## The work function of films with (111) faces: a search for a given value

Calculations with RPBE in Quantum ESPRESSO were made, one candidate at a time, to find which of 9 films with (111) faces reached a work function of 4.432 eV, within 0.020 eV.

Before the search, the mean nearest-neighbour distance of every candidate was available from earlier work, and these values were tabulated as follows.

| candidate | crystal structure | film | mean nearest-neighbour distance (Å) |
|---|---|---|---|
| Ni2Au(111) | – | 7 Å, Ni at the surface | 2.69 |
| ZrHf(111) | – | 10 Å, Hf at the surface | 3.08 |
| Cu2Au(111) | – | 7 Å, Cu at the surface | 2.74 |
| ZrTi(111) | – | 10 Å, Ti at the surface | 2.95 |
| Ag2Au(111) | – | 7 Å, Ag at the surface | 2.89 |
| ZrTa(111) | – | 10 Å, Ta at the surface | 2.99 |
| Au(111) | – | 7 Å, Au at the surface | 2.89 |
| Zr(111) | – | 10 Å, Zr at the surface | 3.13 |
| Ag(111) | fcc | 9.6 Å | 2.97 |

Earlier results for films with (111) faces showed that those with a larger mean nearest-neighbour distance mostly had a smaller work function, and this guided the choice of candidates. The calculation for ZrTi(111), the first candidate, gave 3.729 eV. The result was too low. A candidate with a smaller mean nearest-neighbour distance was therefore chosen, Ni2Au(111) at 2.69 Å, and it gave 4.617 eV. From the last two results, a straight line suggested a mean nearest-neighbour distance of about 2.74 Å. Among those left, Cu2Au(111) was nearest at 2.74 Å, and its result was 4.431 eV. The calculation for Cu2Au(111) gave 4.431 eV, which met the target of 4.432 eV after three runs.